Calculations with WC in SIESTA were used to find the thickness of a film with (001) faces at which TiO2 (Pnma) attains a band gap of 2.617 eV, within 0.004 eV. The structures used had been relaxed beforehand with PBEsol. Calculations can be performed only at the following settings: 4.5, 9, 13.5 and 18 Å.

The search was begun at 13.5 Å, where 2.630 eV was obtained. As the value was too high and the direction of change was not yet known, a second run was made at 18 Å. It gave 2.632 eV. As the value moved away from the target, the next run was placed at 9 Å, on the other side. It gave 2.619 eV. With this, the target was reached to within the tolerance after three runs in total.